This entry records a search among 12 crystals that contain platinum for one with an elastic constant C12 of 221.0 GPa, within 7.0 GPa. Candidates are calculated one after another with PBEsol, using SIESTA.

The candidates and their volume per atom, taken from earlier calculations, are shown below.

| candidate | structure | volume per atom (Å³) |
|---|---|---|
| InPtSn | half-Heusler | 22.2 |
| InPt3 | Cu3Au type | 16.0 |
| LiInPtSn | F-43m | 18.0 |
| PtAs2 | Pa-3 | 18.2 |
| K2PtCl6 | Fm-3m | 25.0 |
| Mg2Pt | antifluorite | 20.1 |
| Nb3Pt | Pm-3n | 16.9 |
| YPtSb | half-Heusler | 23.2 |
| LiPt7 | Fm-3m | 14.5 |
| Al4Ni3Pt | R3 | 12.7 |
| CuPt3 | Cu3Au type | 14.2 |
| Li2Zn4PdPt | R-3m | 13.3 |

Candidates are picked using a trend seen in earlier results for crystals that contain platinum, where a larger volume per atom mostly goes with a lower elastic constant C12.

1. The search starts with InPtSn, which gives 82.2 GPa.
2. As the result is too low, the search moves to a smaller volume per atom, choosing CuPt3 (14.2 Å³). This gives 221.4 GPa.

This is the crystal being sought, so the search ends here.